Find the biaxial strain in the (001) plane for which the mean nearest-neighbour distance of SnO2 (rutile) is 2.0551 Å, to within 0.0030 Å. The mean nearest-neighbour distance comes from CHGNet 0.3.0 calculations in the chgnet package. The available settings are -3, -2, -1 and 0 %. There are no runs at any other setting.

First run, at 0 %: 2.0901 Å.

We know that stretching a crystal usually moves its atoms apart. With the current value too high, that points to -2 %, and the run there gives 2.0541 Å.

This lies within the tolerance of the target, and the search is done.